### MgO (rock salt): share of Mg replaced by Zn required for a specified volume per atom

Target: a volume per atom of 9.488 Å³ for MgO (rock salt), within 0.030 Å³. Setting varied: share of Mg replaced by Zn. Each run is calculated with SevenNet-l3i5+D3(BJ) in SevenNet 0.13.0. The workflow accepts 0, 25, 50, 75 and 100 % as settings and no others.

At 100 %, the first run yields 9.959 Å³. With the first run at an end of the range and its value too high, only one direction is left to explore. The workflow continues with 50 %: 9.668 Å³. The last two runs define a straight line that meets the target at about 19 %. The nearest possible setting, 25 %, yields 9.495 Å³. This value is close enough to the target, and the search stops here.